### Finding the shear strain between [0001] and [11-20] that gives MgSe (wurtzite) a chosen minimum direct gap

For MgSe (wurtzite), we look for the shear strain between [0001] and [11-20] at which the minimum direct gap equals 2.256 eV within 0.005 eV. Each run uses LDA in GPAW 26.7.0. The geometries rest on PBEsol, with which we relax each crystal before the calculations reported here. The setting must come from the list 0, +1.8, +3.6 and +5.4 %, as these are the only values at which a run is possible.

The search opens with a run at +5.4 %. It yields 2.212 eV.

An extreme setting starts the search, and its result falls short of the target. This leaves candidates on one side only. Among them, +1.8 % comes next and gives 2.295 eV.

Drawing a straight line through the last two results, we expect the target at about +3.5 %. The nearest setting we can use is +3.6 %, which yields 2.258 eV.

This lies within the tolerance, and the search ends after three runs.